At what pressure does H4C5 (P2_1/c) reach a band gap of 4.11 eV, to within 0.01 eV? I run B3PW91 calculations in VASP 6.6.1 to answer that. These values use structures that I first relax with r2SCAN+D3(BJ). The available runs cover 0, 0.5, 1 and 1.5 GPa, with nothing in between.

At 0 GPa, the first run comes out at 4.29 eV. The first run was made at an extreme of the available settings, and the value obtained was too high. Only the settings on one side therefore remain, and 0.5 GPa is taken next. It gives 4.22 eV. The linear estimate from the last two runs puts the target at about 1.29 GPa. At 1.5 GPa, the closest setting I can use, the value is 4.11 eV. That is within the tolerance, and the search stops here.